## Searching among crystals of space group C222 that contain oxygen for a given mean nearest-neighbour distance

This section searches 10 crystals of space group C222 that contain oxygen for a mean nearest-neighbour distance of 1.83 Å, with a tolerance of 0.01 Å. The mean nearest-neighbour distance is calculated for each candidate in turn, with PBE in VASP. Already available for all candidates is the mean atomic mass, listed here:

```
candidate   mean atomic mass (u)
ZrHf3O8                    62.89
ZrHfTa2O8                  63.30
ZrTi2O6                    31.44
Y2TaNbO8                   48.30
Ti2GeO6                    29.37
MgZn8CuO10                 38.54
ZrHfV2O8                   41.63
Zr2HfTiO8                  44.73
ZrHfNb2O8                  48.63
HfTiGe2O8                  41.63
```

Among crystals of space group C222 that contain oxygen, a higher mean atomic mass has mostly gone with a larger mean nearest-neighbour distance in earlier results, and the search uses this as a guide.

First, Y2TaNbO8 is calculated. Its mean nearest-neighbour distance is 2.03 Å.

Since the value is too high, the search turns to a lower mean atomic mass, choosing Ti2GeO6 (29.37 u). It gives 1.78 Å.

Joining the last two results with a straight line points to a mean atomic mass of roughly 33.16 u. Of those left, ZrTi2O6, at 31.44 u, is nearest. It gives 1.84 Å.

With this result the target is met, and the search among the crystals is complete.